Here we look for a biaxial strain in the (001) plane that brings the phonon-limited hole mobility at 300 K in the strained plane of GaAs (zinc blende) to 1519.6 cm²/(V s). The tolerance is 50.0 cm²/(V s). The runs use PBEsol in Quantum ESPRESSO. The mobility also draws on other calculations: HSE06 bands from VASP, and GGA electron–phonon couplings from Quantum ESPRESSO. Keep the available settings in mind. They are -4.5, -3, -1.5 and 0 %, and nothing in between.

The first try is at 0 %, and it gives 404.6 cm²/(V s). The first run sat at one end of the settings, and the value was too low. There is nowhere to go but the other way. So the next run uses -3 %, which gives 1266.5 cm²/(V s). Draw a straight line through the last two results. It hits the target near -3.9 %. We run at -4.5 %, the closest setting we have, and get 1502.7 cm²/(V s). Good, that is within the tolerance. No more runs are needed.